My aim was to find the share of C replaced by Ge for which the transverse speed of sound of SiC (zinc blende) comes to 4.302 km/s with an accuracy of 0.400 km/s. I did this with PET-OMAD-S in UPET. My calculations are limited to the settings 0, 25, 75 and 100 %.

My first run, at 100 %, gave 3.427 km/s. Since I had started at one end of the range and the result was too low, I could only move in one direction. I chose 25 % next, and it gave 5.378 km/s. A linear estimate from the last two runs put the target at about 66 %. I could not use that value exactly, so I ran 75 % instead and obtained 3.533 km/s. Neither 25 % nor 75 % gives a result within the tolerance of the target, although the target of 4.302 km/s lies between their results and the two settings are neighbours. The best I could get was 3.533 km/s with 75 %. A straight line between the two results reaches the target at roughly 54 %.